Using VASP with r2SCAN, we search for the pressure at which LaZrNO2 (Pmma) reaches a density of 6.70 g/cm³, within 0.02 g/cm³. Calculations are available only at the following settings: 0, 2.5, 5 and 10 GPa.

The search begins at 0 GPa, where the result is 6.35 g/cm³. The value so far is too low. Since pressure raises the density, the next setting should lie on the side this indicates, so we try 2.5 GPa. It gives 6.44 g/cm³.

From a straight line through the two most recent results, the target lies at about 9.7 GPa. So the next run is at 10 GPa, the nearest available setting. It gives 6.70 g/cm³. The result lies within the tolerance, so no further runs are needed.